**Finding a target mean nearest-neighbour distance among crystals that contain silver**

This search goes through 14 crystals that contain silver to find a mean nearest-neighbour distance of 2.051 Å, within 0.040 Å. We calculate the mean nearest-neighbour distance with PBE in VASP for one crystal at a time.

The table below lists the mean atomic mass of each candidate, which is already known:

\begin{tabular}{lrr}
\hline
candidate & structure & mean atomic mass (u) \\
\hline
Al4NiAg3 & R-3m & 61.28 \\
NbAg3Se4 & P-43m & 91.55 \\
GaAgRe2 & P4/mmm & 137.50 \\
GaInCuAgO4 & P3m1 & 52.49 \\
LiAgN2O4 & Cm & 25.85 \\
Ag6TeSCl2 & C2 & 87.78 \\
Sr2Ag2BiAs & P-6m2 & 112.48 \\
Co7AgO8 & R-3m & 40.52 \\
InAg & CsCl type & 111.34 \\
Ag2As2PBr & Pmn2\_1 & 79.41 \\
CaAgGe & P-62m & 73.53 \\
AgW4 & Fmmm & 168.65 \\
CoAg & Fdd2 & 83.40 \\
Co2Cu2Ag & R3m & 70.57 \\
\hline
\end{tabular}

Among crystals that contain silver, a higher mean atomic mass mostly goes with a larger mean nearest-neighbour distance, as earlier results show. The search uses this to choose its candidates. We begin with InAg and obtain 3.041 Å. Too high, so we pick a crystal with a lower mean atomic mass, namely LiAgN2O4 at 25.85 u. It yields 1.486 Å. A straight line through the last two results puts the target at a mean atomic mass of about 56.91 u. Among the crystals left, Al4NiAg3 comes nearest with 61.28 u, and it gives 2.745 Å. Joining the last two results by a straight line, we expect the target at a mean atomic mass of about 41.75 u. Co7AgO8, at 40.52 u, lies nearest and gives 2.029 Å. That matches the target of 2.051 Å, and the search stops after four runs.